Using SevenNet 0.13.0 with SevenNet-l3i5+D3(BJ), we calculate the lattice parameter a of 9 crystals of space group C222 one by one until one comes to 5.11 Å, within 0.05 Å.

The following table gives the known mean atomic mass for all candidates.

| candidate | mean atomic mass (u) |
|---|---|
| ZrTi3O8 | 30.23 |
| Si2SnO6 | 30.10 |
| MgZnHgTe3 | 112.18 |
| Si2GeO6 | 24.98 |
| ZrHfTi2O8 | 41.12 |
| Y3AlGa4N8 | 42.79 |
| ZrHfTiSnO8 | 47.02 |
| ZrGe3O8 | 36.43 |
| Y3AlIn4N8 | 54.06 |

Candidates are chosen using a trend seen in earlier results for crystals of space group C222. Those with a higher mean atomic mass mostly show a larger lattice parameter a.

The calculation for ZrHfTiSnO8, the first candidate, yields a lattice parameter a of 5.59 Å.

The result exceeds the target. We move to a lower mean atomic mass and take Si2SnO6 (30.10 u), which yields 5.21 Å.

A straight line through the last two results puts the target at a mean atomic mass of about 25.65 u. Of the remaining candidates, Si2GeO6 comes nearest (24.98 u), and it gives 5.14 Å.

With this, the crystal that was looked for is found.